**Finding the share of Se replaced by S that gives InCuSe2 (I-42d) a chosen lattice parameter a**

The aim is to find the share of Se replaced by S at which InCuSe2 (I-42d) has a lattice parameter a of 5.549 Å, to within 0.010 Å. Each trial setting is calculated with PBE0-1/3 using the unnamed code. Runs are available at 0, 25, 50, 75 and 100 % and at no other settings.

The search opens with a run at 75 %, which gives 5.610 Å. This is too high. With a single run we cannot tell which direction to move, so a second run is made at 50 %. It gives 5.681 Å. Drawing a straight line through the last two points puts the target near 96 %. We run the closest available setting, 100 %, and obtain 5.542 Å. This is within the tolerance, so the search is complete.